## Finding the biaxial strain in the (0001) plane at which Zr (hcp) reaches a wanted Fermi velocity

For Zr (hcp), we ask which biaxial strain in the (0001) plane gives a Fermi velocity of 2.980 ×10⁵ m/s, with a tolerance of 0.005 ×10⁵ m/s, and answer it with PBEsol runs in the unnamed code. Runs can be performed at -1, 0, +1 and +2 %, but not at any intermediate setting.

The first calculation, at 0 %, yields 2.938 ×10⁵ m/s. The value is below the target. A second run at +1 % is needed to find the direction, and gives 2.914 ×10⁵ m/s. By a linear estimate the target lies near -1.7 %. The nearest setting we can use is -1 %, which gives 2.981 ×10⁵ m/s. This is within the tolerance, so the search ends here after three runs.